The aim was to find the biaxial strain in the (001) plane at which Si3Ge3N8 (Cc) attained a band gap of 2.67 eV within 0.04 eV. Calculations were performed with LDA in GPAW. The crystal structures had been relaxed with PBE before these calculations. Only the settings -1.2, 0, +1.2 and +2.4 % were available for the calculations.

The starting point was -1.2 %, with a result of 3.43 eV. With the first result too high at an end of the available range, all remaining candidates lay on a single side. +1.2 % was tried next and gave 2.96 eV.

Drawing a straight line through the last two points gave an estimate of about +2.7 %. The nearest available setting was +2.4 %, which gave 2.66 eV. The target of 2.67 eV was thus met within the tolerance, and no further runs were made.